For TiNbAlC (P-6m2), the biaxial strain in the (0001) plane is sought at which the volume per atom comes to 14.29 Å³ (within 0.02 Å³). The runs use PET-MAD-S 1.6 in UPET 0.3.1. Runs are possible only at the following settings: -1, -0.5, 0, +0.5 and +1 %.

At 0 % the first run gives 14.11 Å³. The result so far is too low. As stretching a crystal usually gives it more volume, the search moves to +0.5 %, which yields 14.19 Å³. The last two runs give a linear estimate of about +1.12 %. At +1 %, the nearest available setting, the result is 14.28 Å³. The result is close enough to 14.29 Å³, and the search is complete after three runs.

Summary of all runs, in chronological order:

```
strain (%)  volume per atom (Å³)
0                          14.11
0.5                        14.19
1                          14.28
```